Screening crystals that contain indium for a specified band gap

Which of 9 crystals that contain indium has a band gap of 2.30 eV, within 0.07 eV? The band gap is calculated with r2SCAN in GPAW, one candidate at a time. The structures used here were relaxed with PBEsol in advance. The candidates and their known mean atomic mass are as follows.

```
candidate               mean atomic mass (u)
AlInBiAs (Pmm2)                          106
Ga2InSbAs2 (P3m1)                         88
ScInN2 (R-3m)                             47
AlIn3Pt2 (Cmmm)                          127
Al2Ga2In4Sb3As5 (Amm2)                    87
InBi (NiAs type)                         162
GaIn2As2P (P3m1)                          80
Al3Ga2In3N8 (Cm)                          42
Ga2In2AsP3 (Pmm2)                         67
```

Within crystals that contain indium, earlier results show mean atomic mass and band gap mostly moving in opposite directions, a higher mean atomic mass with a smaller band gap. This guides the search. Starting with InBi gives a band gap of 0.00 eV. The result lies below the target, so ScInN2 is tried next, as its mean atomic mass is lower (47 u). It gives 2.32 eV. The result is within the tolerance. This crystal is the one sought, found after two runs.